The target is a formation energy of -0.747 eV/atom, with a tolerance of 0.100 eV/atom. The candidates are 17 crystals of four elements. The formation energy comes from MACE-MPA-0 calculations in MACE, one crystal at a time. The volumes per atom of the candidates come from earlier calculations. They are as follows.

| candidate | structure | volume per atom (Å³) |
|---|---|---|
| KNa2PS4 | I-42m | 25.7 |
| Al3InSb2As2 | Cmm2 | 27.9 |
| Al2Ag2SeS3 | C2 | 22.7 |
| GaInAg2S4 | I-4 | 23.8 |
| Na3Y2ScO6 | C2/m | 13.6 |
| HfRuSn2O6 | Fm-3m | 13.4 |
| NiPt3Si3Ge | Pm | 14.9 |
| AlGaAg2O4 | P-6m2 | 12.0 |
| MgZr2P3Cl | P4/mmm | 20.4 |
| SrCaHf2O6 | P4/mmm | 14.0 |
| ZrHf2NbSi4 | Pmmm | 17.4 |
| Al2GaB3As6 | P3m1 | 18.6 |
| Mg2CdSnO4 | P4/mmm | 12.9 |
| ZrAlWC | P6_3mc | 14.9 |
| ZrHfNb2Se8 | P2/m | 22.1 |
| Zn2GaCuTe4 | I-42m | 29.2 |
| CoPdRuSi6 | I4mm | 14.6 |

Within crystals of four elements, the formation energy is mostly higher where the volume per atom is larger. Earlier results show this trend. It guides which candidate comes next.

1. The first run is for HfRuSn2O6. Its formation energy is -1.829 eV/atom.
2. Too low. MgZr2P3Cl is chosen next for its larger volume per atom of 20.4 Å³. The result is -1.033 eV/atom.
3. The last two points, joined by a straight line, reach the target near a volume per atom of 22.9 Å³. Al2Ag2SeS3 is the nearest candidate left (22.7 Å³). It gives -0.729 eV/atom.

That is close enough to -0.747 eV/atom. This crystal is the one looked for.